Which of 12 crystals of two elements comes to an effective hole mass of 0.376 mₑ, within 0.080 mₑ, was determined through successive PBE calculations in FLEUR MaX-R8.1, one candidate per run. The crystal structures used in these calculations had previously been relaxed with PBEsol. Earlier calculations give the band gap for each candidate, as shown below.

```
candidate,band gap (eV)
Na3P (P6_3/mmc),0.49
BN (zinc blende),4.47
RuAs2 (Pnnm),0.45
RbH (rock salt),2.89
GaN (wurtzite),1.95
LiI (wurtzite),4.49
MgF2 (rutile),7.11
HfO2 (P4_2/mnm),4.05
KCl (rock salt),5.26
SiGe (zinc blende),0.56
Na2Se (antifluorite),2.10
MgSe (rock salt),1.82
```

Among crystals of two elements, a larger band gap has in earlier results mostly gone with a larger effective hole mass, which served as a guide in choosing the next candidate. For MgF2, the first crystal calculated, the effective hole mass is 3.036 mₑ. Since the value exceeds the target, the next candidate is Na3P, whose band gap is smaller at 0.49 eV. Its result is 0.251 mₑ. A linear estimate from the two latest results places the target near a band gap of 0.79 eV. The nearest remaining crystal is SiGe (0.56 eV), which yields 0.150 mₑ. The value for SiGe departs from the expected trend, and the band gap is therefore not all that counts. Since the value falls short of the target, the next candidate is MgSe, whose band gap is larger at 1.82 eV. Its result is 0.356 mₑ. Its result meets the target of 0.376 mₑ within the tolerance, which identifies it as the crystal sought.